Among 14 crystals that contain germanium, which has a mean nearest-neighbour distance of 2.655 Å, within 0.020 Å? We calculate the mean nearest-neighbour distance for one candidate after another with r2SCAN in the unnamed code.

Known values of the mean atomic mass for the candidates are as follows.

```
candidate	structure	mean atomic mass (u)
Mn3CdGe2	P6/mmm	70.41
ZrTiGe2	R-3m	71.09
ZrTi2VSi6Ge2	C222	45.97
SrCu2Ge2	I4/mmm	71.99
SiGeSn2	R3m	84.53
TaWSi2Ge2	P4/mmm	94.37
Si2GeO6	C222	24.98
SrCaGe2O6	P4/mmm	36.90
YGeSbTe4	I-4m2	113.39
VMoGe4	Cmme	72.90
TiMoSi2Ge2	F222	57.54
Si9GeSn2	P31m	46.90
TiTaSi3Ge	C2	64.28
Hf3CoPd2Ge3	Amm2	113.90
```

Earlier results for crystals that contain germanium show that those with a higher mean atomic mass mostly have a larger mean nearest-neighbour distance. This guides the choice of the next candidate. We begin with Si2GeO6 and obtain 1.622 Å. The result falls short of the target. We therefore choose YGeSbTe4, whose mean atomic mass is higher (113.39 u), and obtain 3.043 Å. From the last two results, a linear estimate gives a mean atomic mass of roughly 89.25 u. Among the candidates left, SiGeSn2 is nearest with 84.53 u. The result is 2.591 Å. A straight line through the last two results puts the target at a mean atomic mass of about 88.62 u. Of the remaining candidates, TaWSi2Ge2 comes nearest (94.37 u). It gives 2.644 Å. The search therefore ends with this crystal.